The density of ZnCdTe2 (Pmn2_1) depends on the biaxial strain in the (001) plane. Which biaxial strain in the (001) plane gives 5.846 g/cm³, within 0.010 g/cm³? Bond-order calculations in LAMMPS 22 Jul 2025 are used to find out. Runs are available only at -1, 0, +1 and +2 %.

At +2 %, the first run gives 5.733 g/cm³. The value is too low, and stretching a crystal usually lowers its density. So +1 % comes next. It gives 5.806 g/cm³. A linear estimate from the last two runs puts the target at about +0.5 %. The next run is at 0 %, the nearest setting. Result: 5.879 g/cm³. The search ends without a match. 0 % and +1 % are neighbours, and 5.846 g/cm³ falls between their results. Neither is close enough. Closest: 0 % at 5.879 g/cm³. Linear interpolation puts the target near +0.5 %.